The target is a maximum zone-centre phonon frequency without LO shift of 932.03 cm⁻¹, with a tolerance of 30.00 cm⁻¹. We compute candidates from 13 crystals that contain manganese one after the other, using SevenNet-l3i5 in SevenNet. For each candidate, the mean nearest-neighbour distance is known from earlier calculations. The table lists these values.

```
candidate,mean nearest-neighbour distance (Å)
MnFeB8 (P2/m),1.7711
V2MnRu (P4/mmm),2.5401
VMn2Al (Heusler),2.5173
MnFe3CoNi3 (P-4m2),2.4635
MnReGe2 (P2_1),2.4675
MnAlCoCu (P4mm),2.4975
MnFe2 (CdI2 type),2.4160
Mn3Zn4Pt (Cmmm),2.6497
Mn3Ga (Pm-3n),2.3394
MnAg3 (Cu3Au type),2.9020
Mn2FeCoB4 (Pm),1.9641
Mn2InB2 (Cmmm),2.1002
MnCoNi3Pd3 (P-4m2),2.5993
```

Among crystals that contain manganese, a larger mean nearest-neighbour distance has mostly gone together with a lower maximum zone-centre phonon frequency without LO shift in earlier results, and the search makes use of this.

We begin with MnCoNi3Pd3 and find 261.59 cm⁻¹. Too low. Next comes MnFeB8, with a smaller mean nearest-neighbour distance of 1.7711 Å. We obtain 924.09 cm⁻¹. This crystal is the one the search looks for, and the search ends after two runs.